For LaAgSeO (I4_1md), I searched for the pressure that gives a volume per atom of 18.588 Å³ within 0.070 Å³, using calculations with PET-MAD-S 1.6+D3(BJ) in UPET 0.3.1. I could only run the calculations at 0, 2, 4 and 6 GPa.

At 0 GPa, where I began, the value came out as 20.001 Å³.

Because pressure lowers the volume per atom, and my value was too high, I tried 4 GPa next and obtained 18.954 Å³.

A straight line through the last two runs reaches the target at about 5.4 GPa. The nearest setting I could use was 6 GPa, and it gave 18.571 Å³.

Since this lies within the tolerance, I took it as the final result and stopped.